Goal: one of 12 crystals of space group Pm with an effective electron mass of 0.349 mₑ, within 0.010 mₑ. Candidates are calculated singly with LDA in CP2K. I list below the known minimum direct gap of the candidates, as obtained in earlier calculations.

| candidate | minimum direct gap (eV) |
|---|---|
| ZnCd2HgS4 | 0.6 |
| AlGa2InAs4 | 0.5 |
| Al2GaInN4 | 1.8 |
| ZnCd2HgTe4 | 0.4 |
| Ga4TeSeS2 | 1.5 |
| Zn3CdTe2Se2 | 0.6 |
| YAlGa2P4 | 1.1 |
| AlGa2InSb4 | 0.3 |
| Si7PbC8 | 1.3 |
| Mg2CdSn5Se8 | 0.6 |
| Al4TeSeS2 | 1.6 |
| GeSnS2 | 0.6 |

The choice follows what earlier results show for crystals of space group Pm, namely that the effective electron mass tends to rise with the minimum direct gap. For ZnCd2HgS4, the first candidate, the effective electron mass comes out as 0.082 mₑ. Too low, so I move to a larger minimum direct gap and pick Ga4TeSeS2 (1.5 eV). The result is 0.349 mₑ. This is the crystal I was looking for, so the search ends here.